At what strain along [0001] under uniaxial stress does the density of Zn8TeSe7 (R3m) reach 5.099 g/cm³, within 0.004 g/cm³? Calculations with PET-OMat-S in UPET are used to answer this. The settings open to calculation are restricted to -1.5, -0.75, 0, +0.75 and +1.5 %.

At 0 %, the starting point, the result is 5.130 g/cm³. It is known that stretching a crystal usually lowers its density. With the current value too high, the appropriate next setting is therefore +0.75 %, giving 5.108 g/cm³. Further along in the same direction, at +1.5 %, the result is 5.086 g/cm³. Settings +0.75 % and +1.5 %, which are neighbours, give results either side of 5.099 g/cm³, and neither lies within the tolerance, so no setting is found. The closest result is that of +0.75 %, namely 5.108 g/cm³. A straight-line estimate puts the target at about +1.06 %.